Finding the pressure at which Sc2BeP2S (P-6m2) reaches a target minimum direct gap

The question is at which pressure the minimum direct gap of Sc2BeP2S (P-6m2) reaches 1.418 eV, within 0.010 eV. We answer it with r2SCAN calculations in GPAW 26.7.0. The available runs are at 0, 1.5, 3 and 6 GPa only.

Run one, at 0 GPa: 1.475 eV.

The first run used an end of the available range and gave a value above the target. Only settings on one side remain, so 1.5 GPa is run next. It gives 1.414 eV.

That is inside the tolerance. No further runs are needed.